Screening of crystals that contain indium for a specified band gap

The question is which of 12 crystals that contain indium has a band gap of 1.83 eV, within 0.20 eV. The band gap is calculated with r2SCANh in VASP, one candidate at a time. The atomic positions and cell shapes had been optimized beforehand with PBEsol. The mean atomic mass of each candidate is already known and is listed in the following table.

| candidate | structure | mean atomic mass (u) |
|---|---|---|
| InAlN2 | P3m1 | 42.45 |
| AlIn2Sb2As | Imm2 | 95.84 |
| GaIn4Sb3As2 | Imm2 | 104.41 |
| GaInAg2O4 | P2/m | 58.03 |
| GaInCu2O4 | P2/m | 46.95 |
| GaInAs2 | P3m1 | 83.60 |
| GaInSb2 | R3m | 107.02 |
| ScInN2 | P-4m2 | 46.95 |
| LaInO3 | R-3c | 60.35 |
| AlIn3N4 | P3m1 | 53.43 |
| ScInSi2O7 | C2/c | 29.81 |
| AlInCu2Se4 | I-4 | 73.10 |

Among crystals that contain indium, a higher mean atomic mass has in earlier results mostly gone with a smaller band gap, which served as a guide in choosing the next candidate.

1. A calculation for AlIn3N4, the first candidate, yields 1.24 eV.
2. Too low a value calls for a lower mean atomic mass, so InAlN2, with 42.45 u, follows and gives 2.05 eV.
3. Since the value exceeds the target, the next candidate is GaInCu2O4, whose mean atomic mass is higher at 46.95 u. Its result is 1.70 eV.

Its result meets the target of 1.83 eV within the tolerance, which identifies it as the crystal sought.